At which biaxial strain in the (001) plane does the volume per atom of CdHgO2 (P4/mmm) reach 14.514 Å³, within 0.020 Å³? I answer this with PBE calculations in VASP. For this exercise, runs are possible at -1.5, 0, +1.5 and +3 % only.

I begin with 0 %, which yields 14.375 Å³. The current result is too low. I use the fact that stretching a crystal usually gives it more volume to choose the side, and run +1.5 %. The result is 14.518 Å³. That is close enough to 14.514 Å³, and the search ends. By interpolation between runs, the setting for exactly 14.514 Å³ is about +1.46 %.